A wanted minimum direct gap among films that contain lutetium

Task: among 10 films that contain lutetium, find one with a minimum direct gap of 2.96 eV, within 0.06 eV. I compute one candidate at a time, using r2SCAN in the unnamed code. Each candidate's mean nearest-neighbour distance, taken from earlier calculations, is shown below.

```
candidate        crystal structure    film  mean nearest-neighbour distance (Å)
Lu2YN3(010)                   Immm   7.2 Å                               2.3248
LuGaO3(11-20)                  R3c   5.4 Å                               1.9449
LuVO4(110)                I4_1/amd   5.0 Å                               1.7870
Ba3Lu2O6(101)               I4/mmm  12.6 Å                               2.2504
Lu2Si3N4O3(100)            P-42_1m   3.8 Å                               1.7620
Lu2Se3(010)                   Immm   8.3 Å                               2.7296
Lu4S5O(100)                     C2   4.9 Å                               2.4526
NaLuSeS(100)                I4_1md  11.2 Å                               2.6929
La3LuO6(010)                    Cm   7.7 Å                               2.2368
LuTaO4(010)                     Pc  15.1 Å                               1.9673
```

Among films that contain lutetium, a larger mean nearest-neighbour distance has mostly gone with a smaller minimum direct gap in earlier results. This guides my choice.

Lu2Se3(010) comes first. It gives 2.01 eV. Too low a result was obtained, and the next candidate, Lu2YN3(010), was picked for its smaller mean nearest-neighbour distance of 2.3248 Å. Its result is 0.56 eV. Against expectation, Lu2YN3(010) ends up further from the target. Other things besides the mean nearest-neighbour distance matter. I carry on. Being below the target, this points to a crystal with a smaller mean nearest-neighbour distance, and Lu2Si3N4O3(100), at 1.7620 Å, yields 3.00 eV. This crystal fits, which ends the search.